Control of the density of Ga4SeS3 (P3m1) by the pressure

Calculations with PET-OMat-S+D3(BJ) in UPET locate the pressure at which the density of Ga4SeS3 (P3m1) comes to 4.62 g/cm³, accepting a deviation of 0.02 g/cm³. We compute this quantity only at 0, 1, 2 and 4 GPa.

The first run, at 0 GPa, gives 4.24 g/cm³. The value so far is too low. Since pressure raises the density, the next run uses 1 GPa, which gives 4.36 g/cm³. A straight line through the last two runs reaches the target at about 3.2 GPa. The nearest available setting, 4 GPa, gives 4.63 g/cm³. This run satisfies the tolerance and completes the search.